**Choosing the share of Al replaced by Ga for a set lattice parameter a in AlAgSeO (R3m)**

Wanted is the share of Al replaced by Ga at which the lattice parameter a of AlAgSeO (R3m) comes to 2.982 Å, give or take 0.005 Å. The answer comes from calculations with PBE+D3(BJ) in Quantum ESPRESSO. The available settings are limited to 0, 25, 75 and 100 %.

The search starts at 0 %. The result is 2.955 Å. At the extreme setting of the first run, the value is too low. This leaves settings on one side only. The search moves to 25 %. It gives 2.979 Å. This lies within the tolerance. The search ends after two runs.